Finding the pressure at which LiZrPt2 (Heusler) reaches a wanted maximum zone-centre phonon frequency without LO shift

Here I determine the pressure at which LiZrPt2 (Heusler) reaches a maximum zone-centre phonon frequency without LO shift of 390 cm⁻¹, within 1 cm⁻¹, by calculation with PET-OMAD-S in UPET. Runs are only possible at 0, 2, 4 and 6 GPa.

The first run, at 0 GPa, gives 376 cm⁻¹. Starting from the extreme setting gave a value that is too low, so I move inward to 2 GPa. The result is 383 cm⁻¹. From the last two points, a straight line gives roughly 4.0 GPa. The closest setting I can use is 4 GPa, and it gives 391 cm⁻¹. This satisfies the tolerance, so no further run is needed.